Working out the share of In replaced by Al needed for a given mean nearest-neighbour distance in GaIn4As5 (Cm)

We wanted to find the share of In replaced by Al at which GaIn4As5 (Cm) had a mean nearest-neighbour distance of 2.582 Å, give or take 0.006 Å. For that we ran PBEsol in VASP. Only the settings 0, 37.5, 62.5, 75 and 100 % are admissible for the calculations.

We started at 62.5 % and got 2.477 Å. That was too low, and from one run we could not tell which way to move, so we ran a second one at 0 %. It gave 2.581 Å. That fell inside the tolerance, and we were done after two runs.